# Searching crystals that contain cobalt for a target density

Calculations with PBEsol in GPAW, performed for one candidate at a time, were used to find which of 12 crystals that contain cobalt has a density of 11.1 g/cm³, within 0.2 g/cm³. The mean atomic mass of each candidate is already known and listed below.

| candidate | structure | mean atomic mass (u) |
|---|---|---|
| Al4CoCu | I422 | 38 |
| Al3CoPtIr | P4mm | 88 |
| V2CoSe4 | C2/m | 68 |
| Co3Cu | Cu3Au type | 60 |
| TiTaCo5Ru | Pmm2 | 78 |
| CoAuSn2 | P-3m1 | 123 |
| MnGa2Co | I4/mmm | 63 |
| NbCo6W | P-6m2 | 79 |
| AlCo4Mo | F-43m | 60 |
| NbCo2Ir | P4/mmm | 101 |
| Nb3Co3SiGe2 | P-62m | 70 |
| CoNi2Cu | I-4m2 | 60 |

Among crystals that contain cobalt, a higher mean atomic mass has mostly gone with a higher density in earlier results. The search was guided by this relation.

For NbCo2Ir, the first candidate, the calculated density is 13.2 g/cm³.

With the value above the target, we turned to TiTaCo5Ru, whose mean atomic mass is lower at 78 u, giving 11.0 g/cm³.

This crystal is therefore the one sought, and the search ended after two runs.